Determination of the biaxial strain in the (0001) plane that sets the strain normal to the plane of NiPd (R-3m)

This search looks for the biaxial strain in the (0001) plane that gives NiPd (R-3m) a strain normal to the plane of −0.69 %, allowing 0.10 %. All runs are done in MACE 0.3.16 with MACE-MPA-0. For this search, runs are limited to -2, -1, +1 and +2 %.

Starting point: −1 %, with a result of 0.66 %. The current value is too high. Since a crystal that is stretched in a plane usually gets thinner across it, the next run moves to +2 %, which gives −1.35 %. A straight line through the two latest results gives about +1.0 %. The nearest setting that can be used is +1 %. It gives −0.67 %. That lies within the tolerance, so no further run is needed. Total: three runs.